Matching a desired defect formation energy across point defects in crystals that contain oxygen

Which of 11 point defects in crystals that contain oxygen has a defect formation energy of 2.56 eV, within 0.30 eV? The defect formation energy is determined for one candidate at a time with SevenNet 0.13.0 using SevenNet-0+D3(BJ). The table below lists the outward shift of the neighbours of each candidate, taken from earlier calculations.

| candidate | crystal structure | defect | mean outward shift of neighbours (Å) |
|---|---|---|---|
| KLaTi2O6 | Amm2 | O vacancy (site 3 of 3), cell of 29 atoms | 0.048 |
| Zr2SiGeO8 | I-4 | O vacancy (next to 1 Si), cell of 23 atoms | -0.190 |
| HfSnO4 | Cm | Sn vacancy (site 2 of 2), cell of 35 atoms | 0.042 |
| Rb2Hf2O5 | P4/mmm | O vacancy (6-fold site), cell of 35 atoms | 0.309 |
| Mg2Zn5O7 | R3m | O vacancy (site 6 of 7), cell of 41 atoms | -0.151 |
| CdAl2O4 | spinel | Cd vacancy, cell of 27 atoms | -0.022 |
| LiNO3 | R-3c | N vacancy, cell of 39 atoms | -0.362 |
| Al3NO3 | R-3m | Al vacancy (next to 1 N and 3 O), cell of 27 atoms | 0.117 |
| AlGaCu2O4 | C2/m | Al vacancy, +2.4% biaxial strain in the (10-10) plane, cell of 31 atoms | 0.159 |
| AgNO2 | Imm2 | O vacancy, cell of 31 atoms | -0.639 |
| SnO2 | Pbca | Sn vacancy, cell of 47 atoms | 0.008 |

Since earlier results for point defects in crystals that contain oxygen show that those with a larger outward shift of the neighbours mostly have a higher defect formation energy, the outward shift of the neighbours of each candidate offered a guide to where its defect formation energy would lie. The search starts with the Al vacancy in Al3NO3, for which the calculation gives 9.82 eV. The value lies above the target, which points to a candidate whose outward shift of the neighbours is smaller. For the N vacancy in LiNO3, with -0.362 Å, the result is 3.08 eV. Too high a result leads next to the O vacancy in AgNO2, whose outward shift of the neighbours of -0.639 Å is smaller, and the calculation gives 2.38 eV. This crystal is therefore the one that was sought, and the search ended there.